Calculations with ABINIT 10.8.3, using LDA, are performed candidate by candidate in order to find which of 9 crystals that contain oxygen has a band gap of 5.62 eV, within 0.20 eV. The calculations start from structures that had been relaxed with r2SCAN. Each candidate's mean atomic mass is known from the outset and appears in the table that follows.

| candidate | structure | mean atomic mass (u) |
|---|---|---|
| CaZnO2 | P-4m2 | 34.4 |
| ZrTeO | P4/nmm | 78.3 |
| SiO2 | P6_222 | 20.0 |
| CdO | wurtzite | 64.2 |
| HfSnO4 | P-4m2 | 60.2 |
| WSnO5 | Pm | 54.6 |
| PbTiO3 | cubic perovskite | 60.6 |
| K3LiO2 | Pn-3m | 26.0 |
| Li3BrO | Pm-3m | 23.3 |

In earlier results for crystals that contain oxygen, the mean atomic masses and band gaps have mostly moved in opposite directions, a higher mean atomic mass usually meaning a smaller band gap. The selection follows this pattern.

Starting with ZrTeO, one obtains a band gap of 0.58 eV. Being too low, the result points towards a lower mean atomic mass. The choice falls on SiO2 (20.0 u), which gives 5.48 eV. The target of 5.62 eV is matched to within the tolerance, and the search among the crystals stops here.